Goal: find the uniaxial strain along z at which Ti (hcp) has a shortest interatomic distance of 2.921 Å, within 0.003 Å. We use r2SCAN calculations in the unnamed plane-wave code. The data set covers 0, +0.5, +1, +1.5, +2, +2.5 and +3 % and no other settings.

We start at 0 %. This gives 2.874 Å.

So far the result is too low. We know that stretching a crystal usually moves its atoms apart. This points to +1.5 %, which gives 2.902 Å.

By a straight line through the last two points, the target lies at about +2.52 %. Nearest setting: +2.5 %. Result: 2.921 Å.

The result is within the tolerance, so no further run is needed.